### Tuning the band gap of KCl (rock salt) by share of Cl replaced by F

Calculations with HSE06@PBE in GPAW were used to determine at which share of Cl replaced by F the band gap of KCl (rock salt) came to 6.565 eV, within 0.090 eV. Before these calculations, the structures had been relaxed using PBEsol. Runs could be performed only at 0, 25, 50, 75 and 100 %.

The search began at 75 %, which gave 7.473 eV. Too high a value had been obtained, and with only one run the direction was unclear. At 50 %, the second run gave 6.967 eV. A linear estimate from the last two runs put the target at about 30 %, so the next run was made at the nearest available setting, 25 %. It gave 6.804 eV. The last step had gone the right way but not far enough, so the next run was made further on, at 0 %. It gave 6.588 eV. The result lay within the tolerance of the target, so the search for 6.565 eV was complete after four runs.

The table below collects every run from this section, in the order in which they were performed.

| share replaced (%) | band gap (eV) |
|---|---|
| 75 | 7.473 |
| 50 | 6.967 |
| 25 | 6.804 |
| 0 | 6.588 |